Calculations with VASP at the r2SCAN level were used to find the biaxial strain in the (001) plane for which the volume per atom of PaIr3 (Cu3Au type) lies within 0.050 Å³ of 16.845 Å³. Only a fixed set of settings could be run, namely -2.4, -1.2, 0, +1.2 and +2.4 %.

I began at -2.4 %, which gave 16.382 Å³. The last result was too low, and because stretching a crystal usually gives it more volume, the following run used 0 %. It returned 16.836 Å³. This is within the tolerance, so the search ended there after two runs.